## Screening crystals that contain cadmium for a set value of minimum direct gap

Using TPSS in VASP 6.6.1, we calculate the minimum direct gap of 11 crystals that contain cadmium one by one until one reaches 0.5 eV within 0.1 eV. Structures come from an earlier relaxation with PBE.

For guidance, the table gives the mean atomic mass of every candidate, already known.

| candidate | structure | mean atomic mass (u) |
|---|---|---|
| MgCdSn2O6 | R3 | 47.0 |
| Cd4SeS3 | P3m1 | 78.1 |
| Cs2CdFeC6N6 | Fm-3m | 36.9 |
| Cd4SiSnO8 | P2/m | 51.7 |
| CsCdIF2 | Pmmm | 82.0 |
| CdPbF4 | P4/mmm | 65.9 |
| Cd3Te2Se | P3m1 | 111.9 |
| Cd2SeS | P-4m2 | 84.0 |
| Cd5TeSe4 | I-4m2 | 100.6 |
| V2Cd2O7 | C2/m | 39.9 |
| CdPbCl4 | P4/mmm | 76.9 |

Earlier results show that for crystals that contain cadmium the mean atomic mass and the minimum direct gap mostly move in opposite directions: a higher mean atomic mass, a smaller minimum direct gap. The choice follows this rule.

1. MgCdSn2O6 comes first and gives 1.8 eV.
2. Above target. The next candidate, CdPbF4, has a higher mean atomic mass of 65.9 u and gives 3.8 eV.
3. CdPbF4 goes against the expected trend and lands further from the target, so more than mean atomic mass matters here. The search continues. Since the value is too high, we pick Cd3Te2Se, whose mean atomic mass is higher at 111.9 u. The result is 0.5 eV.

This crystal is therefore the one looked for. Search complete after three runs.